# GaBN2 (P3m1): determination of the biaxial strain in the (0001) plane required for a specified volume per atom

The aim is to establish, by PBEsol calculations in VASP, the biaxial strain in the (0001) plane at which the volume per atom of GaBN2 (P3m1) equals 8.453 Å³ to within 0.020 Å³. Calculations can only be run at the following settings: -0.8, 0, +0.8 and +1.6 %.

The initial run was made at +1.6 % and gave 8.788 Å³. The value so far is too high. Since stretching a crystal usually gives it more volume, the next setting is 0 %, on the side this indicates. It gives 8.555 Å³. Drawing a straight line through the two most recent results puts the target near -0.70 %. At -0.8 %, the closest available setting, the result is 8.440 Å³. This is within tolerance of the target, so the search ends after three runs.